Using the pressure to bring the volume per atom of Sr2TiPbO6 (P4/mmm) to a wanted value

Suppose we need Sr2TiPbO6 (P4/mmm) with a volume per atom of 13.77 Å³, within 0.03 Å³. Which pressure achieves this? Calculations with PBE in GPAW will tell. Calculations are available only at the following settings: 0, 1.5, 3 and 6 GPa.

The first run, at 0 GPa, gives 13.93 Å³.

The value so far is too high. Because pressure lowers the volume per atom, the next setting should lie on the side this indicates, so we try 1.5 GPa. It gives 13.78 Å³.

We have reached the target of 13.77 Å³ within the tolerance, so we stop.